# ReO3 (ReO3 type): setting the density by pressure

For ReO3 (ReO3 type), the question is which pressure gives a density of 7.639 g/cm³, to within 0.030 g/cm³. It is answered with SevenNet-0 calculations in SevenNet. Only the following settings can be calculated: 0, 5, 10, 15 and 20 GPa.

The first run, at 5 GPa, gives 7.275 g/cm³. With the result too low and given that pressure raises the density, the search moves to 10 GPa: 7.411 g/cm³.

A straight line through the last two runs reaches the target at about 18.4 GPa. The nearest available setting is 20 GPa, which gives 7.652 g/cm³. This is within the tolerance, so the search ends.